Here I determine the biaxial strain in the (001) plane at which Fe7Ni (Cmmm) reaches a mean nearest-neighbour distance of 2.4489 Å, within 0.0005 Å, by calculation with PET-OMat-S in UPET. Only the following settings can be computed: 0, +1.2, +2.4 and +3.6 %.

A first run at 0 % yields 2.4504 Å. Starting from the extreme setting gave a value that is too high, so I move inward to +2.4 %. The result is 2.4445 Å. Since the results at 0 % and +2.4 % bracket the target, I run next at +1.2 %, between the two, and get 2.4489 Å. This satisfies the tolerance, so no further run is needed.

The table below lists every run I made, in the order I made them.

```json
[
  {"strain (%)": 0, "mean nearest-neighbour distance (Å)": 2.4504},
  {"strain (%)": 2.4, "mean nearest-neighbour distance (Å)": 2.4445},
  {"strain (%)": 1.2, "mean nearest-neighbour distance (Å)": 2.4489}
]
```